The aim is to find, among 12 crystals of three elements, a crystal whose minimum direct gap is 3.350 eV within 0.200 eV. Each candidate is calculated in turn with G0W0@PBE in VASP. The geometries used here come from an earlier relaxation with PBEsol.

The candidates and their known mean atomic masses are listed below.

```
candidate,structure,mean atomic mass (u)
Ga3InP4,P-4m2,55.99
LiAsO3,R-3,25.97
ZnHgS2,P-4m2,82.52
B3PN2,I-4m2,15.24
Mg4H7F,Amm2,10.27
ZrSnO4,I-4m2,45.66
Ge3SnTe4,Cm,105.88
ScAlAs2,P3m1,55.45
Ga2InP3,Cm,57.86
Li4NCl,R-3m,12.87
Zn2SeS,P3m1,60.45
Mg3ZnO4,R-3m,25.29
```

Earlier results are available for crystals of three elements. They show that the minimum direct gap mostly falls as the mean atomic mass rises, so a higher mean atomic mass points to a smaller minimum direct gap. This guides the selection. The first calculation, for B3PN2, gives 2.587 eV. The result is below the target. A lower mean atomic mass is chosen next: Mg4H7F, with 10.27 u, which gives 7.108 eV. Since the value is too high, Li4NCl is taken next for its higher mean atomic mass of 12.87 u. The result is 3.292 eV. The crystal therefore meets the target. No further candidates were examined.